For MgZnHgTe3 (Imm2), the biaxial strain in the (001) plane is sought at which the density equals 5.77 g/cm³ within 0.01 g/cm³. All runs use r2SCAN in VASP. Runs exist for -2, -1, 0, +1 and +2 % only.

A first calculation at +2 % returns 5.65 g/cm³. So far the result is too low, and stretching a crystal usually lowers its density. The search therefore moves to +1 %, which gives 5.69 g/cm³. The last two runs, joined by a straight line, point to roughly -1.0 %. -1 % is the closest setting available and yields 5.77 g/cm³. With that, the result lies within the tolerance, and the search stops after three runs.